Goal: among 8 crystals that contain sulfur, find one with an effective electron mass of 0.333 mₑ (tolerance 0.005 mₑ). Each candidate is calculated separately in VASP 6.6.1 at the mTASK level. Geometries come from an earlier relaxation with HSE06. Earlier calculations give the band gap of each candidate:

```
candidate       structure  band gap (eV)
ZnS              wurtzite           4.14
CdS           zinc blende           2.91
MgS              wurtzite           6.85
ZnAlPS                R3m           3.66
Mg4GaInAg2S8         Amm2           3.71
AlAgHg2S4           I-42m           1.61
NaAlHg2S4           I-42m           2.18
AlAuHg2S4           I-42m           0.98
```

For crystals that contain sulfur, earlier results link a larger band gap with a larger effective electron mass in most cases. Candidates are picked with this in mind. Starting with ZnS, the effective electron mass comes out at 0.242 mₑ. The result lies below the target. The next candidate therefore has a larger band gap: MgS, at 6.85 eV, which gives 0.330 mₑ. Close enough to 0.333 mₑ, so this crystal is the answer. Stopped after two runs.